The search looked for a work function of 6.062 eV, within 0.040 eV, among 11 films that contain silicon. Each candidate was calculated in turn in CP2K 2026.2 at the LDA level. The following table lists the mean nearest-neighbour distance of every candidate, as obtained in earlier calculations.

| candidate | crystal structure | film | mean nearest-neighbour distance (Å) |
|---|---|---|---|
| CoNi3Si2(010) | P2_1/m | 3.7 Å | 2.2866 |
| Ti2SiGe3(100) | C2 | 8.7 Å | 2.5347 |
| VSi2(0001) | P6_222 | 4.2 Å | 2.4139 |
| ZrTiSi2(100) | Pmn2_1 | 3.7 Å | 2.4857 |
| CoSi2(110) | fluorite | 3.8 Å | 2.2520 |
| SiC(10-10) | NiAs type | 12.4 Å | 1.9766 |
| Ti5Cu2Si3(010) | – | 9 Å, Cu at the surface | 2.4276 |
| NiSi(110) | Pmmn | 11.0 Å | 2.2810 |
| CaZrSi2(010) | – | 8 Å, Ca at the surface | 2.6127 |
| Zr3Si2(100) | P4/mbm | 3.6 Å | 2.6219 |
| Ni4Si3Ge(001) | – | 11 Å, Ge at the surface | 2.2535 |

Earlier results for films that contain silicon showed that those with a larger mean nearest-neighbour distance mostly had a smaller work function, and this guided the choice of candidates.

First, CoNi3Si2(010) was taken, giving a work function of 4.921 eV. Since the value fell short of the target, the next candidate was SiC(10-10), with a smaller mean nearest-neighbour distance of 1.9766 Å. Its result was 6.075 eV. The crystal therefore met the requirement, and the search stopped here.